# Selecting from crystals of three elements by effective electron mass

We look among 11 crystals of three elements for one with an effective electron mass of 0.26 mₑ, within 0.01 mₑ. The candidates are calculated one after the other with r2SCAN+D4, using VASP. Before these calculations, the structures were relaxed with r2SCAN. Each candidate's band gap, known from earlier work of this kind, is given in the table that follows.

| candidate | band gap (eV) |
|---|---|
| CaCu2O2 (I4_1/amd) | 1.7 |
| Mg7HgTe8 (Pm) | 1.7 |
| Ca5ZnO6 (P-6m2) | 2.7 |
| CdSO4 (Cmcm) | 4.0 |
| Zn5Cd3S8 (P3m1) | 1.7 |
| Be7HgTe8 (Pm) | 1.4 |
| Al5GaN6 (P31m) | 4.4 |
| Ba2Bi2O5 (P2_1/c) | 2.3 |
| Cd3HgS4 (Cm) | 1.1 |
| Mg5Te3Se2 (Cm) | 2.8 |
| SrMgO2 (Pnma) | 4.4 |

Within crystals of three elements, earlier calculations suggest that a larger band gap usually comes with a larger effective electron mass. That tendency guides which candidate is tried next.

1. We start with Ba2Bi2O5. Its effective electron mass is 0.59 mₑ.
2. Since the value exceeds the target, the next candidate should have a smaller band gap. This is Cd3HgS4, at 1.1 eV, which yields 0.12 mₑ.
3. Assuming a straight line through the last two results gives an estimated band gap of 1.5 eV. Of the candidates still open, Be7HgTe8, with 1.4 eV, is closest. It gives 0.27 mₑ.

Since this agrees with 0.26 mₑ, the crystal sought has been found, after three runs.